Question: which biaxial strain in the (001) plane brings the density of RbAgO (I4/mmm) to 4.81 g/cm³, within 0.01 g/cm³? Method: MACE-MPA-0+D3(BJ) in MACE. Runs are available only at -1.5, -1, -0.5 and 0 %.

The first calculation is done at 0 %. It gives 4.72 g/cm³. So far the result is too low. Since stretching a crystal usually lowers its density, the search moves to -1 %. The value there is 4.78 g/cm³. By a straight line through the last two results, the target lies at about -1.50 %. -1.5 % is the nearest setting that can be used. It gives 4.81 g/cm³. This is within the tolerance of the target. The search ends.